**A target volume per atom among crystals of space group P4/nmm that contain oxygen**

We look for a crystal among 8 crystals of space group P4/nmm that contain oxygen whose volume per atom is 21.044 Å³, to within 0.400 Å³. Each candidate is calculated in turn, using MACE-MPA-0+D3(BJ) in MACE 0.3.16.

For every candidate, the mean atomic mass is known in advance. It is listed below.

| candidate | mean atomic mass (u) |
|---|---|
| NbPO5 | 29.12 |
| CeHfO4 | 63.77 |
| As2Se2O | 64.76 |
| ScBiS2O | 66.81 |
| Na2BH4ClO4 | 13.36 |
| YBiS2O | 75.60 |
| PbO | 111.60 |
| LaBiS2O | 85.60 |

Earlier results for crystals of space group P4/nmm that contain oxygen show that those with a higher mean atomic mass mostly have a larger volume per atom. This trend guides the choice of candidates.

First, ScBiS2O is calculated. The result is 19.448 Å³.

The target is higher than this result. A candidate with a higher mean atomic mass is therefore chosen. YBiS2O, at 75.60 u, gives 21.088 Å³.

This is the crystal that was looked for. No further candidates need to be checked.